Here we search for the uniaxial strain along x that gives TiAl (P4/mmm) a pressure of -2.5 GPa, with a tolerance of 0.2 GPa, by running LDA calculations in the unnamed code. Runs are available at -3, -2.5, -2, -1.5, -1, -0.5, +0.5, +1, +1.5, +2, +2.5 and +3 % and at no other settings.

Our starting point is -2.5 %, which gives 3.4 GPa.
Our current value is too high. Because stretching a crystal lowers the pressure in it, the next run uses +0.5 %, and the result is -0.6 GPa.
The straight line through our last two points crosses the target near +1.92 %. Running at +2 %, the closest setting, gives -2.4 GPa.
This result is close enough to the target, so the search stops after three runs.